Using the chgnet package with CHGNet 0.3.0, we search for the biaxial strain in the (001) plane at which Si3Ge3N8 (Cc) reaches a mean nearest-neighbour distance of 1.7867 Å, within 0.0008 Å. Calculations are available only at the following settings: 0, +1, +2 and +3 %.

The search begins at +3 %, where the result is 1.7923 Å.

The value so far is too high. Since stretching a crystal usually moves its atoms apart, the next setting should lie on the side this indicates, so we try +2 %. It gives 1.7867 Å.

That is close enough to 1.7867 Å, and the search stops after two runs.